Calculations with PBEsol, performed in the unnamed code, are used to locate the share of Ta replaced by Al at which TaC (rock salt) has a lattice parameter a of 4.4299 Å, within 0.0010 Å. Within this study, a crystal can be computed at 0, 3.7, 6.25 and 12.5 % only.

The search begins at 12.5 %, where the result is 4.4183 Å.
The search began at the very edge of the available settings, and that first result fell short. The next step was therefore 6.25 %, and it produced 4.4293 Å.
The value is acceptably close to 4.4299 Å, and no further runs are required.